Among 12 crystals that contain silicon, we look for one with a band gap of 1.462 eV, to within 0.100 eV. Each candidate is calculated in turn with PBE, using GPAW 26.7.0. The crystal structures were relaxed beforehand with PBEsol.

We already know the mean atomic mass of all candidates, as follows.

| candidate | mean atomic mass (u) |
|---|---|
| ZrSi3C4 (P3m1) | 27.94 |
| ZrSiO4 (P321) | 30.55 |
| ZnSiN2 (R3m) | 30.37 |
| YNiSi3 (Cmmm) | 46.37 |
| ZrSiO4 (I-4m2) | 30.55 |
| Si5Ge5Sn2 (Pm) | 61.75 |
| HfTiSi4 (F222) | 56.45 |
| Ru4Si3Ge (R3) | 70.15 |
| Si4GeC5 (I-4) | 24.50 |
| Si7Ge (Amm2) | 33.65 |
| PtIrSiGe (P4mm) | 122.00 |
| Ru2SiSn (P-6m2) | 87.23 |

Earlier results for crystals that contain silicon show that those with a higher mean atomic mass mostly have a smaller band gap, and this guides the choice.

We start with PtIrSiGe, which gives 0.000 eV. The result falls short of the target. Next comes Ru4Si3Ge, with a lower mean atomic mass of 70.15 u, and it gives 0.181 eV. The value falls short, so we go to YNiSi3, whose mean atomic mass of 46.37 u is lower. We obtain 0.000 eV. The result for YNiSi3 moved away from the target, against the rule of thumb, so the mean atomic mass is not all that counts. We continue with the search. We are below the target, so we move to a lower mean atomic mass and take Si4GeC5 (24.50 u). The result is 1.460 eV. This is the crystal we were looking for, and the search ends here.